## Finding the pressure that gives Sc4Ga3BN8 (Pm) a chosen lattice parameter b

At what pressure does the lattice parameter b of Sc4Ga3BN8 (Pm) come to 3.3489 Å, within 0.0030 Å? To answer this, we carried out PBE calculations with VASP. Only the settings 0, 1.5, 3 and 6 GPa are accessible in these calculations.

We started at 0 GPa, which gives 3.3748 Å.

At this point the value is too high. It is known that pressure usually shortens the lattice parameters. Following this, we chose 3 GPa, which gives 3.3471 Å.

This is within the tolerance, so the search is complete.